Search over share of Be replaced by Zn for a specified mean nearest-neighbour distance of BeF2 (P6_222)

This entry records a search for the share of Be replaced by Zn at which BeF2 (P6_222) has a mean nearest-neighbour distance of 1.71 Å, to within 0.02 Å. All runs use PBEsol in Quantum ESPRESSO. The accessible settings are limited to 0, 33.3, 66.7 and 100 %, and the answer is therefore confined to these values.

The first run, at 33.3 %, gave 1.59 Å. As the value is too low and the direction is not yet known, a second point was calculated at 0 %. The result was 1.55 Å.

The direction taken was wrong. The next calculation, at 66.7 % on the other side, gave 1.70 Å. This result falls within the accepted tolerance around the target of 1.71 Å. No further setting was tested.

The runs described above are listed below in the order in which they were carried out.

```
share replaced (%)  mean nearest-neighbour distance (Å)
33.3                                               1.59
0                                                  1.55
66.7                                               1.70
```